Target: a longitudinal speed of sound of 5.45 km/s, within 0.20 km/s. The candidates are 16 crystals of space group P4/mmm that contain aluminium. Their longitudinal speed of sound is calculated one by one with r2SCAN in the unnamed plane-wave code. Earlier calculations give the mean nearest-neighbour distance of each candidate. The table lists them.

| candidate | mean nearest-neighbour distance (Å) |
|---|---|
| ScAl2GaN4 | 2.036 |
| Sc2AlCo | 2.792 |
| Al2CoRu | 2.510 |
| TaAl2Rh | 2.759 |
| ZrTaAl2 | 2.885 |
| AlCo2W | 2.476 |
| AlRu2Si | 2.526 |
| GaAlN2 | 2.067 |
| Sc2AlN3 | 2.121 |
| TiNbAl2 | 2.821 |
| Al3Ag | 2.836 |
| Ta3AlRu2 | 2.746 |
| TiAlAg2 | 2.780 |
| Al2NiCu | 2.498 |
| Sc2AlRu | 2.842 |
| Y2Sc5AlN8 | 2.199 |

Among crystals of space group P4/mmm that contain aluminium, a larger mean nearest-neighbour distance mostly goes with a lower longitudinal speed of sound. Earlier results show this. The choice of candidate follows from it.

1. A first calculation for Sc2AlRu gives 6.30 km/s.
2. The result is above the target. So a crystal with a larger mean nearest-neighbour distance comes next: ZrTaAl2, at 2.885 Å. It yields 5.49 km/s.

It matches the target of 5.45 km/s. The search stops after two runs.